## How the minimum direct gap of ScInO3 (R32) depends on biaxial strain in the (0001) plane

The question is at which biaxial strain in the (0001) plane the minimum direct gap of ScInO3 (R32) reaches 5.385 eV, within 0.020 eV. I answered it with PBEsol0 calculations in VASP 6.6.1. The crystal structures had been relaxed beforehand with PBE, a different method from the one used here. Any run would have to use one of -4.5, -3, -1.5 and 0 %.

The first run, at 0 %, gives 5.209 eV.

My first run sat at the very end of the available settings. Its value came out too low. So the search can only move in one direction. I ran -1.5 % next. The result is 5.387 eV.

That result meets the target within the tolerance. No further runs are needed.

By interpolation between the runs, 5.385 eV falls at about -1.48 %.